Maximum zone-centre phonon frequency without LO shift among crystals of space group R-3m

The target is a maximum zone-centre phonon frequency without LO shift of 405.4 cm⁻¹, within 10.0 cm⁻¹, among 14 crystals of space group R-3m. Each candidate is calculated in turn with PET-OMat-S, using UPET.

Each candidate's volume per atom, taken from earlier calculations, is shown in the following table.

```
candidate,volume per atom (Å³)
Hf5CN4,11.845
Cu3Pb,15.912
HfAu3,18.697
Fe6CoPt,12.302
YTaP2Cl2,21.950
KLaO2,18.982
NbSnH4,9.131
Li4Cr3NiO8,9.052
MnFe4Ni2,11.360
HfVO4,10.095
Li3Fe3PtO8,10.331
Ti2PN,12.448
NaTiO2,10.907
LaMg2Pt9,18.234
```

For crystals of space group R-3m, earlier results show that the maximum zone-centre phonon frequency without LO shift is mostly lower where the volume per atom is larger. This rule guides which candidate comes next.

The search opens with Li4Cr3NiO8, whose maximum zone-centre phonon frequency without LO shift comes out as 563.1 cm⁻¹.

Since the result exceeds the target, NaTiO2 follows, its volume per atom being larger at 10.907 Å³. The result is 534.6 cm⁻¹.

Linear estimate: a volume per atom near 19.316 Å³. The closest remaining candidate is KLaO2, at 18.982 Å³, with a result of 404.3 cm⁻¹.

This crystal matches the target of 405.4 cm⁻¹ and is the one that was looked for. The search ends after three runs.